The goal is the thickness of a film with (10-10) faces at which LiGaPb2O6 (P-31m) has an ionisation energy of 6.148 eV, to within 0.002 eV. Each run uses PBEsol in CP2K 2026.2. All crystal structures had been relaxed with r2SCAN before these calculations. Calculations can be done for 4.7, 9.3, 14 and 18.7 Å and for no other setting.

A first calculation at 4.7 Å gives 5.682 eV. The result is too low, and the first run sat at the edge of the range. So only one direction is left. Running 14 Å gives 6.144 eV.

The last step went the right way, but not far enough. We go further, to 18.7 Å, and get 6.149 eV. The target is 6.148 eV, and this result lies within the tolerance. We stop here.